Choosing the biaxial strain in the (100) plane for PdSn (Pnma) to reach a set strain normal to the plane

The question here is at which biaxial strain in the (100) plane the strain normal to the plane of PdSn (Pnma) reaches -1.111 %, within 0.300 %. We answer it with PBEsol calculations in VASP 6.6.1. The calculations are restricted to the following settings: -2, -1, +1 and +2 %.

The first run, at -1 %, gives 1.268 %. Because a crystal that is stretched in a plane usually gets thinner across it, a result that is too high tells us which side of the range to try next. We therefore choose +2 % and obtain -2.504 %.

From a straight line through the latest two values, the target falls at roughly +0.9 %. Running the nearest setting, +1 %, gives -1.235 %. Since this matches the target of -1.111 % within the tolerance, no further runs are needed.